The share of Pb replaced by Hg at which PbF2 (fluorite) reaches a desired band gap

We look for the share of Pb replaced by Hg that brings the band gap of PbF2 (fluorite) to 4.194 eV, within 0.200 eV, using LDA calculations in GPAW. We can compute the crystal only at 0, 25, 50, 75 and 100 %.

We start at 75 % and obtain 1.732 eV.

The value falls short, but a single point gives no direction. A second run at 25 % yields 3.144 eV.

The direction is right, the distance not yet. At 0 %, the value is 4.163 eV.

The value falls inside the tolerance around the target, which ends the search after three runs.

The table below lists every run described above, in the order we carried them out.

```
share replaced (%)  band gap (eV)
75                          1.732
25                          3.144
0                           4.163
```